### Li2HCl (R-3m): choosing the thickness of a film with (11-20) faces to reach a target band gap

This section describes a search: at which thickness of a film with (11-20) faces does the band gap of Li2HCl (R-3m) come to 3.95 eV, within 0.02 eV? The calculations were done with r2SCAN, using GPAW. The choice is limited to 5, 8.3, 11.6 and 15 Å. Runs at other settings are not possible.

We start at 11.6 Å and obtain 4.23 eV.

This is too high, and one run does not tell us which way to go, so a second run is made at 15 Å. It gives 4.30 eV.

The last step went the wrong way, so we try 5 Å, on the other side. It gives 3.96 eV.

That is close enough to the target of 3.95 eV, and the search stops after three runs.